Matching a target maximum zone-centre phonon frequency without LO shift within a set of crystals of four elements

Using PET-OMat-S in UPET, we look for a crystal with a maximum zone-centre phonon frequency without LO shift of 395.01 cm⁻¹, within 8.00 cm⁻¹, among 13 crystals of four elements. The candidates are calculated one by one.

From earlier calculations we already know the bulk modulus of every candidate. Here they are:

| candidate | structure | bulk modulus (GPa) |
|---|---|---|
| ScV2IN2 | P-6m2 | 111.6 |
| Ti2FeSeS3 | Cm | 60.8 |
| Ti2TaNbSi8 | Pmm2 | 143.1 |
| Al6CuPt3Rh2 | Cmmm | 172.6 |
| Zr2Hf2TiN5 | Immm | 242.4 |
| TaCoNiSi2 | I-4m2 | 199.4 |
| Ni3PdSiGe3 | Pm | 133.8 |
| ZrNbSiGe | Pmm2 | 130.7 |
| Hf2CoPt3Si4 | C222 | 183.4 |
| Ta2FeBiO8 | Cm | 165.1 |
| Ga3SbPN | Imm2 | 73.0 |
| TiNi2WSi4 | P2/m | 159.3 |
| Ni3Sn2PCl | R3m | 68.8 |

Earlier results for crystals of four elements show that those with a higher bulk modulus mostly have a higher maximum zone-centre phonon frequency without LO shift. We use this to guide the choice.

The first candidate is Ga3SbPN, and its maximum zone-centre phonon frequency without LO shift comes out as 416.08 cm⁻¹. The value is too high, so we choose Ti2FeSeS3, which has a lower bulk modulus of 60.8 GPa. The calculation gives 361.56 cm⁻¹. Fitting a straight line through the last two results, the target lies near a bulk modulus of 68.3 GPa. So we try Ni3Sn2PCl, with a bulk modulus of 68.8 GPa, and obtain 411.74 cm⁻¹. This is where the search stops without a match. Going by the results so far and the rule we used to pick candidates, the crystal we want should have a bulk modulus between 60.8 GPa and 68.8 GPa. None of the untried candidates falls in that window. The closest we got was Ni3Sn2PCl, with 411.74 cm⁻¹.